Question: at which thickness of a film with (11-20) faces does the work function of Ti2CN (R-3m) reach 3.924 eV, within 0.010 eV? Calculations with PBEsol in the unnamed plane-wave code answer it. Calculations can be done at 4.5, 6, 7.5 and 9 Å and at no other settings.

The first run, at 9 Å, gives 3.702 eV. The opening run took the outermost setting and fell short of the target. This leaves a single direction open. Moving to 6 Å gives 3.765 eV. The step helped but was too small, so 4.5 Å is tried next and gives 3.918 eV. The result is within tolerance, which ends the search after three runs.

The runs described above are listed below in the order they were made.

| thickness (Å) | work function (eV) |
|---|---|
| 9 | 3.702 |
| 6 | 3.765 |
| 4.5 | 3.918 |